Finding the biaxial strain in the (11-20) plane that gives SiO2 (P6_322) the wanted band gap

Goal: the biaxial strain in the (11-20) plane that brings the band gap of SiO2 (P6_322) to 5.464 eV, within 0.004 eV. Each run is a calculation with PBE+D3 in VASP. All structures had first been relaxed using PBE. Runs are possible only at the following settings: -0.75, 0, +0.75 and +1.5 %.

First run: at +0.75 %, the value is 5.417 eV.

The result lies below the target, and the direction is not yet known. A run at -0.75 % gives 5.466 eV.

The result is within the tolerance, so no further runs are needed. The search took two runs in total.

Interpolated between the runs, 5.464 eV exactly corresponds to roughly -0.689 %.